Matching a chosen mean nearest-neighbour distance within crystals of space group Pmm2

Runs with PET-MAD-S 1.6 in UPET 0.3.1 are made on 12 crystals of space group Pmm2, one candidate at a time, to find one with a mean nearest-neighbour distance of 2.1430 Å to within 0.0300 Å. Below, for each candidate, is its mean atomic mass, which is known beforehand.

| candidate | mean atomic mass (u) |
|---|---|
| Ga4BiSb3 | 107 |
| SnPbTe2 | 145 |
| AlBSbP | 48 |
| ZrHf3CN3 | 85 |
| Zn3Cd3SeS5 | 64 |
| TiTaNbN3 | 61 |
| Al5GaAs6 | 55 |
| AlIn3SbAs3 | 90 |
| TiWSiGe | 83 |
| Al2GaBN4 | 24 |
| CoPtW2 | 155 |
| TaNb2GeO8 | 47 |

Previous results suggest that, for crystals of space group Pmm2, the mean nearest-neighbour distance is mostly larger where the mean atomic mass is higher. Candidates are picked with this in mind.

The calculation for TiWSiGe, the first candidate, gives 2.6185 Å.

Since that is too high, Al2GaBN4 is run next for its lower mean atomic mass (24 u). It gives 1.7410 Å.

The last two results, joined by a straight line, point to a mean atomic mass of about 51 u. Running AlBSbP (48 u), the nearest remaining, gives 2.1971 Å.

Linear estimate from the last two results: a mean atomic mass of about 45 u. The closest remaining candidate is TaNb2GeO8, at 47 u, which gives 2.0313 Å.

Stopping here. The target was 2.1430 Å, and the results together with the guiding rule put the mean atomic mass between 47 u and 48 u. No candidate still to be tried falls within that window. The nearest we got was AlBSbP's value of 2.1971 Å.